**Finding the biaxial strain in the (001) plane that sets the volume per atom of CoAs (Pnma)**

This search determines the biaxial strain in the (001) plane that brings the volume per atom of CoAs (Pnma) to 13.77 Å³ (tolerance 0.04 Å³). Each run is a PBE calculation in VASP. Runs are available only at -3, -1.5, 0, +1.5 and +3 %.

Run 1 at 0 %: 13.48 Å³.
The result so far is too low. Since stretching a crystal usually gives it more volume, the next run uses +1.5 %, which gives 13.66 Å³.
From the last two runs, a straight line places the target at roughly +2.4 %, so the nearest available setting, +3 %, is run next and gives 13.85 Å³.
Neither +1.5 % nor +3 % gives a result within the tolerance, although the target of 13.77 Å³ falls between them. These are neighbouring settings, so no other choice remains. The closest result is 13.85 Å³, for +3 %, and a straight line between the two points reaches the target at about +2.4 %.